### Reaching a target volume per atom in BaTiO3 (cubic perovskite) by adjusting the strain along [001] under uniaxial stress

We seek the strain along [001] under uniaxial stress at which BaTiO3 (cubic perovskite) has a volume per atom of 12.92 Å³, to within 0.01 Å³. The answer comes from rigid-ion Morse calculations run in LAMMPS. No settings other than 0, +1.5, +3 and +4.5 % can be run.

A first run at 0 % gives 12.82 Å³. So far the value is too low. The relevant fact is that stretching a crystal usually gives it more volume. Accordingly, +3 % is tried next. Its result is 12.94 Å³. The target lies between the results at 0 % and +3 %. The next run is therefore at +1.5 %, between the two. It gives 12.88 Å³. No available setting meets the target of 12.92 Å³. The results for +1.5 % and +3 % lie on either side of it. +3 % comes closest, at 12.94 Å³. Linear interpolation places the target near +2.5 %.

Table 1 gathers the runs described in this section. Each row corresponds to one run, in the order performed.

| strain (%) | volume per atom (Å³) |
|---|---|
| 0 | 12.82 |
| 3 | 12.94 |
| 1.5 | 12.88 |